The task is to find the strain along [111] under uniaxial stress at which the volume per atom of PbTe (rock salt) reaches 34.435 Å³, within 0.020 Å³, using r2SCAN+rVV10 calculations in VASP. Only the settings 0, +1.2, +2.4 and +3.6 % were available for the runs.

The search begins at 0 %, with a result of 34.304 Å³. It is known that stretching a crystal usually gives it more volume. With the current value too low, this points to +1.2 %, and the result there is 34.431 Å³. Here the target of 34.435 Å³ is met within the tolerance, after two runs in total.